# Finding the biaxial strain in the (001) plane that gives OsSe2 (Pa-3) a chosen volume per atom

The task here is to find the biaxial strain in the (001) plane at which the volume per atom of OsSe2 (Pa-3) comes to 17.045 Å³, within 0.040 Å³. We answer it by calculation with MACE-MPA-0 in MACE. Only a discrete set of settings can be examined here, namely -3.6, -2.4, -1.2 and 0 %.

The first run, at 0 %, gives 17.898 Å³. The value so far is too high. Since stretching a crystal usually gives it more volume, the next setting lies on the side that corrects this, and it is −1.2 %. It gives 17.599 Å³.

By a linear estimate from the two latest runs the target lies at about −3.4 %, so the next run is made at −3.6 %, the nearest setting available. It gives 17.050 Å³. With this result inside the tolerance, the search is complete. It took three runs.